This search runs through 10 films that contain gallium one by one. It stops at an electron affinity of 2.565 eV, within 0.070 eV. All calculations use PBE in CP2K. The structures were relaxed beforehand with r2SCAN. Known values of the band gap, from earlier calculations, are as follows:

| candidate | crystal structure | film | band gap (eV) |
|---|---|---|---|
| Sc2GaN3(100) | Cmc2_1 | 16.1 Å | 1.17 |
| GaCuS2(110) | I-42d | 7.5 Å | 1.46 |
| GaInSb2(11-20) | R3m | 6.8 Å | 0.15 |
| Li3Al2GaO6(010) | C2/m | 12.8 Å | 3.51 |
| GaIn3Te4(100) | I-42m | 4.1 Å | 0.66 |
| Al4GaAs5(010) | Cm | 8.0 Å | 1.19 |
| YGaIn2N4(010) | Cm | 5.4 Å | 0.55 |
| AlGa2Sb3(11-20) | P3m1 | 8.8 Å | 0.72 |
| Ga2InAs3(010) | Cmc2_1 | 3.5 Å | 1.67 |
| AgGaS2(110) | I-42d | 4.1 Å | 2.57 |

Earlier results for films that contain gallium show a trend. Those with a larger band gap mostly have a smaller electron affinity. This guides the choice. The opening candidate, Al4GaAs5(010), yields 4.149 eV. The value lies above the target. A candidate with a larger band gap is needed. Li3Al2GaO6(010), at 3.51 eV, gives 2.526 eV. This crystal fits the requirement. No further candidates are needed.